Using SevenNet-l3i5+D3(BJ) in SevenNet, we calculate the formation energy of 8 crystals of space group Amm2 one by one until we find a formation energy of -2.83 eV/atom within 0.10 eV/atom.

For each candidate we already have the mean atomic mass, which is shown here.

| candidate | mean atomic mass (u) |
|---|---|
| Zr2TiPb3O9 | 66.4 |
| Al4SbAs2P | 51.3 |
| BaCaTi2O6 | 36.9 |
| In4SbAs2P | 95.2 |
| Ba2ZrTiO6 | 51.0 |
| Ga4SbAs2P | 72.7 |
| KZr2AlO6 | 34.5 |
| Ba2TiSnO6 | 53.7 |

Previous results for crystals of space group Amm2 indicate that the formation energy is mostly higher when the mean atomic mass is higher. That helps us choose among the candidates.

We start with Ga4SbAs2P and obtain -0.25 eV/atom.

That is too high, so the next candidate has a lower mean atomic mass: BaCaTi2O6, with 36.9 u. It gives -3.18 eV/atom.

With the value too low, the next choice is Ba2ZrTiO6, which has a higher mean atomic mass of 51.0 u and gives -3.25 eV/atom.

Here the trend breaks down: Ba2ZrTiO6 ends up further from the target. We keep in mind that the mean atomic mass is only a rough guide and continue. As the value falls short of the target, the next candidate is chosen with a higher mean atomic mass. This is Ba2TiSnO6 (53.7 u), which yields -2.76 eV/atom.

The search ends here, since this is the crystal we wanted.